### Search over strain along [010] under uniaxial stress for a target volume per atom of YSc3InN5 (Cm)

For YSc3InN5 (Cm), the strain along [010] under uniaxial stress is sought at which the volume per atom equals 12.42 Å³ to within 0.01 Å³. The runs were made in UPET 0.3.1 with PET-OMat-S+D3(BJ). The runs are limited to 0, +1.2, +2.4 and +3.6 %, and no other settings can be calculated.

A first run was made at 0 %, giving 12.17 Å³. Because stretching a crystal usually gives it more volume, a value that is too low indicates on which side the next setting should lie. The run is therefore made with +2.4 %. It gives 12.33 Å³. A straight line through the last two runs reaches the target at about +3.7 %. The nearest available setting, +3.6 %, was run next and gave 12.42 Å³. The value is accepted, since it falls within the tolerance of the target. The search ends after three runs.